The aim is to find the share of In replaced by Al at which the lattice parameter a of In (I4/mmm) reaches 2.953 Å, within 0.030 Å. This is determined with r2SCAN calculations in GPAW. Runs are available at 0, 25, 50, 75 and 100 % and at no intermediate or further settings.

A first run at 100 % results in 2.811 Å.

With the first run at the edge of the range giving too low a value, the search could only move in one direction. 75 % was therefore used next and gave 2.933 Å. At 75 %, the result of 2.933 Å meets the target of 2.953 Å. In total two runs were needed.